Consider SrSiO3 (cubic perovskite). Calculations with PBEsol in Elk 10.4.9 are used to find the pressure at which its minimum direct gap equals 4.465 eV, to within 0.040 eV. Before these calculations, the structures were relaxed with r2SCAN, a different method. The setting cannot be varied freely here, because results can be obtained at 0, 5, 10 and 15 GPa and at no other values.

At 0 GPa, the starting point, the result is 3.603 eV.
With the first setting taken from one end of the range, the value it gives is too low, and so the search can only continue in one direction. Moving on to 10 GPa, we obtain 4.180 eV.
The straight line through the two latest runs meets the target at about 14.9 GPa. Taking the nearest available setting, 15 GPa, we find 4.441 eV.
This falls within the tolerance, and with it the search ends after three runs in all.

All of the runs described above appear in the following table, kept in their original order.

| pressure (GPa) | minimum direct gap (eV) |
|---|---|
| 0 | 3.603 |
| 10 | 4.180 |
| 15 | 4.441 |